The target is a mean nearest-neighbour distance of 2.725 Å for NbW2Mo (Pmmm), within 0.002 Å. We calculate with PBEsol in the unnamed code to locate the shear strain between [100] and [001] that gives it. Runs are available at 0, +1.12, +2.25 and +3.38 % and at no other setting.

The first run, at 0 %, gives 2.742 Å.

With the first run at an end setting already too high, the search continues in the one direction left open. It tries +2.25 % and obtains 2.725 Å. At +2.25 %, we obtain 2.725 Å, within the tolerance of the target, after two runs.